**LaScAl2O6 (Imm2): search over biaxial strain in the (001) plane for a target minimum direct gap**

Question for this entry: at which biaxial strain in the (001) plane does the minimum direct gap of LaScAl2O6 (Imm2) come to 3.696 eV (within 0.007 eV)? I answer it with PBEsol runs in Quantum ESPRESSO. The settings open to me are -1.6, -0.8, 0, +0.8 and +1.6 %, and nothing else.

I started at +1.6 % and got 3.773 eV. My starting point was already at the end of the range, and the result there was too high. That leaves only one direction to go, so the next run was +0.8 %, which gave 3.746 eV. By a straight line through the last two results, the target lies at about -0.68 %. I ran the nearest setting, -0.8 %, and got 3.681 eV. Target bracketed by -0.8 % and +0.8 %. Next run at 0 %, in between: 3.716 eV. End of search, no setting found. The results for the neighbouring settings -0.8 % and 0 % bracket 3.696 eV, yet both miss the tolerance. Best is -0.8 %, giving 3.681 eV. By linear interpolation the target would sit near -0.46 %.